**The density of PH2SeC8F3 (P-1) as a function of pressure: search for the target value**

For PH2SeC8F3 (P-1), the pressure giving a density of 2.48 g/cm³ within 0.03 g/cm³ is located with HSE06+D3 calculations in VASP. Calculations can be carried out only at 0, 1.5, 3 and 6 GPa.

The first run, at 0 GPa, gives 2.22 g/cm³. It is known that pressure raises the density. With the current value too low, 3 GPa was therefore chosen next, and 2.61 g/cm³ was obtained.

The linear estimate based on the last two runs is 2.0 GPa. Taking the nearest available setting, 1.5 GPa, yields 2.46 g/cm³. The target of 2.48 g/cm³ is thus met within the tolerance, and the search is concluded after three runs.